Question: at which strain along [100] under uniaxial stress does the band gap of YBiTeO2 (I4mm) reach 0.638 eV, within 0.010 eV? Calculations with LDA in FLEUR are used to answer it. Structures used here had been relaxed beforehand with PBE+D3(BJ). Runs are available only at 0, +0.8, +1.6 and +2.4 %.

Run 1 was made at 0 % and gave 0.804 eV. Run one was made at the end of the range and returned too high a value. That leaves settings on one side only. +0.8 % comes next and gives 0.725 eV. From the last two points, a linear estimate places the target at about +1.68 %. The run at +1.6 %, the closest setting, returns 0.644 eV. Since this is within tolerance, the search ends after three runs.